## Adjusting the biaxial strain in the (001) plane to set the mean nearest-neighbour distance of Rb2TiCu2S4 (P4_2/mcm)

To find the biaxial strain in the (001) plane for which the mean nearest-neighbour distance of Rb2TiCu2S4 (P4_2/mcm) equals 2.542 Å within 0.001 Å, we run a series of PBEsol calculations in GPAW 26.7.0. We can run calculations at -0.5, 0, +0.5 and +1 %, and at no other settings.

A first calculation at 0 % yields 2.539 Å. So far the value is too low. Since stretching a crystal usually moves its atoms apart, the next run moves to the side that this points to, with +1 %, and gives 2.546 Å. A linear estimate from the last two results puts the target near +0.43 %. We therefore run at +0.5 %, the closest available setting, and obtain 2.542 Å. Since this lies within the tolerance, no further runs are needed.